## Finding the pressure that gives InCoAgAu (I-4m2) a target maximum atomic spin moment

Target: a maximum atomic spin moment of 1.13 μB for InCoAgAu (I-4m2), within 0.01 μB. The pressure is varied. Runs use AM05 in SIESTA. The crystal structures come from an earlier relaxation with PBEsol. Runs are available only at 0, 1.5, 3 and 6 GPa.

At 6 GPa, the first run gives 1.06 μB. The first run used the setting at the end of the range, and its value was too low. Only settings on one side remain. The next run uses 3 GPa and gives 1.12 μB. That is close enough to 1.13 μB. Search done after two runs.